We search 10 crystals of space group R3m for a minimum direct gap of 3.75 eV, allowing 0.10 eV. The minimum direct gap of each candidate is computed separately with PBEsol in the unnamed code. For each candidate, the volume per atom is known from earlier calculations and is shown below.

```
candidate    volume per atom (Å³)
GaInCdO4                    12.72
Ga4In3P7                    22.34
Mg2Zn3Te5                   29.98
Si3CO8                      15.16
Al2In3As2P3                 24.32
RbKNb2O6                    13.13
Al2O3                        9.10
Al3GaSb4                    29.03
Al5B2Sb2As5                 21.43
KLiNb2O6                    12.61
```

Candidates are chosen using a trend seen in earlier results for crystals of space group R3m. Those with a larger volume per atom mostly show a smaller minimum direct gap.

The first result, for Al5B2Sb2As5, is 0.80 eV.

The value is short of the target, so we pick Al2O3, whose volume per atom is smaller at 9.10 Å³. The calculation gives 4.07 eV.

A linear estimate from the last two results gives a volume per atom of about 10.31 Å³. The closest remaining candidate is KLiNb2O6, at 12.61 Å³, which yields 2.49 eV.

The search ends without a match. From the results so far and the rule that guided the search, the wanted crystal should have a volume per atom between 9.10 Å³ and 12.61 Å³, but none of the untried candidates lies in that range. The closest result was that of Al2O3, at 4.07 eV.